# Choosing the pressure that gives GaAlAs2 (P-4m2) a wanted minimum direct gap

At which pressure does the minimum direct gap of GaAlAs2 (P-4m2) come to 1.16 eV, within 0.01 eV? This is answered with calculations in GPAW, using PBEsol. The only settings that can be computed are 0, 1, 2 and 3 GPa.

We begin with a run at 0 GPa. This gives 0.99 eV. The first run was made at a setting at one end of the range, and its value was too low, so only settings on one side remain. The next run therefore uses 1 GPa, which gives 1.08 eV. A linear estimate from the last two runs puts the target near 1.9 GPa. The closest setting that can be used is 2 GPa. The run there gives 1.15 eV. This value is close enough to 1.16 eV. The search ends after three runs.